We now ask at which share of Co replaced by Ir the volume per atom of AlCo (CsCl type) reaches 12.76 Å³, to within 0.10 Å³, and we answer this with calculations using PET-OMAD-S in UPET 0.3.1. In answering this, we are restricted to the settings at which a run can be made, namely 0, 33.3, 66.7 and 100 %.

We begin at 0 %, where the calculation yields 11.24 Å³. A value that is too low at an end of the range tells us which way to go, since settings exist on one side only. The next step is 66.7 %, and this run gives 12.77 Å³. This meets the target of 12.76 Å³ within the tolerance, which brings the search to an end.